To identify which of 10 crystals of space group R-3m that contain oxygen reaches a Debye temperature of 148.21 K within 20.00 K, the Debye temperature is calculated candidate by candidate with PBEsol as implemented in VASP.

The table below lists the known mean atomic mass of each candidate.

| candidate | mean atomic mass (u) |
|---|---|
| LiCoO2 | 24.5 |
| Mg3ZnO4 | 25.3 |
| Cs2Pb2O3 | 104.0 |
| CsNaI2O8 | 44.8 |
| Ba2AuClO2 | 89.8 |
| NaCoO2 | 28.5 |
| Sn2SeO3 | 60.7 |
| AgAu3O2 | 121.8 |
| KCoO2 | 32.5 |
| ScInCu2O4 | 43.9 |

Earlier results for crystals of space group R-3m that contain oxygen show that those with a higher mean atomic mass mostly have a lower Debye temperature. This trend was used to guide the choice of candidates.

The first candidate is KCoO2, for which a Debye temperature of 618.40 K is obtained. This result is too high, so a crystal with a higher mean atomic mass is taken next: Cs2Pb2O3, with a mean atomic mass of 104.0 u. It gives 164.56 K. This crystal meets the target within the tolerance and is thus the one being looked for.